For BN (zinc blende), we look for the biaxial strain in the (110) plane that brings the minimum direct gap to 10.33 eV, within 0.05 eV. Each run uses HSE06@PBE in GPAW 26.7.0. The structures we start from come out of an earlier relaxation with PBEsol, not with the method used here. The settings we can actually compute are 0, +1, +2 and +3 %, and that is the full list.

Running first at 0 %, we get 10.62 eV. Starting at an end of the range, we get a value that is too high. That leaves one direction to search in. +2 % comes next and gives 10.00 eV. We take a linear estimate through the last two runs: about +0.9 %. The nearest available setting, +1 %, gives 10.30 eV. That falls inside the tolerance around the target, and we are done after three runs.